Solving for the biaxial strain in the (0001) plane at which SrLiSn (P6_3/mmc) reaches a target density

At which biaxial strain in the (0001) plane does the density of SrLiSn (P6_3/mmc) come to 4.04 g/cm³, within 0.01 g/cm³? We answer this with MACE-MPA-0 calculations in MACE. The available settings are 0, +0.5, +1 and +1.5 %. No others can be used.

First run: at +1 %, the value is 4.01 g/cm³.

The value so far is too low. We know that stretching a crystal usually lowers its density. The next setting is therefore +0.5 %. It gives 4.04 g/cm³. This is within the tolerance. The search ends.